Which biaxial strain in the (001) plane gives CoNi2Ge6 (I4/mmm) a volume per atom of 15.811 Å³? We accept results within 0.020 Å³. The calculations use MACE with MACE-MPA-0. The available settings are -1, -0.5, 0, +0.5 and +1 %. Runs at any other setting are not possible.

Our first calculation is at 0 %. It yields 15.737 Å³. With the value too low, and knowing that stretching a crystal usually gives it more volume, we choose +1 %. This run gives 15.904 Å³. A straight line through the last two runs reaches the target at about +0.44 %. The nearest available setting is +0.5 %. It gives 15.820 Å³. That is within the tolerance, so the search stops here.